Matching a target minimum direct gap within a set of crystals of two elements

This section searches 10 crystals of two elements for a minimum direct gap of 2.00 eV within 0.30 eV. Each candidate is calculated in turn with GLLB-SC in GPAW. We use crystal structures that were relaxed beforehand with PBEsol. We start from the known mean atomic mass of the candidates, listed below.

| candidate | mean atomic mass (u) |
|---|---|
| ZnP2 (P4_32_12) | 42.44 |
| SiO2 (P6_222) | 20.03 |
| CdS (P6_3mc) | 72.23 |
| Mg3As2 (Pn-3m) | 44.55 |
| CaBr2 (Pnnm) | 66.63 |
| FeS2 (Pnnm) | 39.99 |
| Li2O (antifluorite) | 9.96 |
| AgCl (wurtzite) | 71.66 |
| ScN (zinc blende) | 29.48 |
| ZrO2 (P4_2/mnm) | 41.07 |

The choice follows a trend from earlier results for crystals of two elements: where the mean atomic mass is higher, the minimum direct gap is mostly smaller.

For the first candidate, ScN, the calculation yields 4.75 eV. The value exceeds the target, so we move to Mg3As2, whose mean atomic mass of 44.55 u is higher. It gives 2.12 eV. This crystal is the one the search looks for, so it ends here.